We want to find the strain along the line at right angles to a shortest lattice vector under uniaxial stress at which W2Se3S (single layer) has a band gap of 1.65 eV, give or take 0.01 eV. To get there we run r2SCAN calculations in GPAW. The settings we can run are 0, +1, +2 and +3 %, and those are the only ones available to us.

We begin at 0 %, which gives 1.70 eV. Since the first run sat at one end of the range and its value was already too high, there is only one direction left to go. So we move to +1 %, which gives 1.65 eV. That falls within the tolerance, so we are done.